Which share of S replaced by Te brings the lattice parameter a of CaS (rock salt) to 5.8305 Å, within 0.0300 Å? Calculations with PBEsol in Quantum ESPRESSO can answer this. Calculations can only be run at the following settings: 0, 25, 50, 75 and 100 %.

At 100 %, the calculation gives 6.2918 Å. With the first run at the end of the available range giving a value that is too high, all remaining settings lie on one side of it. Of these, 75 % is tried next and gives 6.1548 Å.

Drawing a straight line through the two most recent points puts the target near 16 %, so the next run is at 25 %, the closest setting available, and it yields 5.8279 Å. This meets the target within the tolerance. The search is complete after three runs.